Which of 15 crystals that contain sodium has a volume per atom of 28.01 Å³, within 0.80 Å³? To find out, I calculated the volume per atom with LDA in CP2K for one candidate after another. The table below gives the known mean atomic mass of every candidate.

| candidate | mean atomic mass (u) |
|---|---|
| NaCl (Cmcm) | 29.2 |
| Na3Bi2 (C2/c) | 97.4 |
| NaSbF6 (Fm-3m) | 32.3 |
| Na3I2Br (P4/mmm) | 67.1 |
| NaBiTe2 (I4_1/amd) | 121.8 |
| NaBiO3 (C2/m) | 56.0 |
| Na2Se (antifluorite) | 41.7 |
| NaAg2SbTe4 (I-42m) | 108.9 |
| Na2MgSe2 (Ibam) | 45.6 |
| Na2Te (antifluorite) | 57.9 |
| Na2S (antifluorite) | 26.0 |
| Na2SO4 (Fddd) | 20.3 |
| Na3SbAs2Cl2 (Fmm2) | 51.4 |
| Na2SeO4 (Fddd) | 27.0 |
| NaBi2 (cubic Laves) | 147.0 |

The choice of candidates follows earlier results for crystals that contain sodium: there, those whose mean atomic mass is higher mostly have a volume per atom that is larger as well. For the first candidate, NaSbF6, I obtained 17.32 Å³. The result was below the target, so the next run was Na3Bi2, with its higher mean atomic mass of 97.4 u. It gave 28.39 Å³. This crystal is the one I was looking for, so the search ends here.